Among 13 films that contain niobium, we look for one whose surface energy comes to 0.40 J/m², with a tolerance of 0.08 J/m². We compute the surface energy candidate by candidate, using SevenNet-l3i5 in SevenNet.

From earlier calculations, I already know the mean nearest-neighbour distance of every candidate:

```
candidate       crystal structure    film  mean nearest-neighbour distance (Å)
NbVO5(100)                 Pmn2_1   5.6 Å                                1.758
TaNbO5(010)                P2_1/m   9.6 Å                                1.890
NbRuO4(010)                  Cmmm   9.9 Å                                2.003
NbPt8(001)                 I4/mmm   7.8 Å                                2.715
TiNbN2(11-20)                P3m1   4.8 Å                                1.943
Nb2AsP(010)                  Imm2   5.1 Å                                2.504
NaNbO3(10-11)                 R-3  17.9 Å                                1.997
Zr3HfNbN5(010)               Imm2   6.8 Å                                2.209
NbC(001)                rock salt  13.3 Å                                2.180
TaNbP2(010)                    Cm   6.7 Å                                2.445
TaNbN2(100)                  Imm2   7.2 Å                                2.070
NbMo(100)                    Cmmm  11.3 Å                                2.718
NbWMo(11-20)                 P3m1  11.2 Å                                2.709
```

Earlier results for films that contain niobium show that those with a larger mean nearest-neighbour distance mostly have a higher surface energy. I use this to guide the choice.

The search opens with TaNbO5(010), which gives 0.74 J/m². This is above the target, so we pick a crystal with a smaller mean nearest-neighbour distance next: NbVO5(100), with a mean nearest-neighbour distance of 1.758 Å. It gives 0.41 J/m². NbVO5(100) meets the target with 0.41 J/m², after two runs.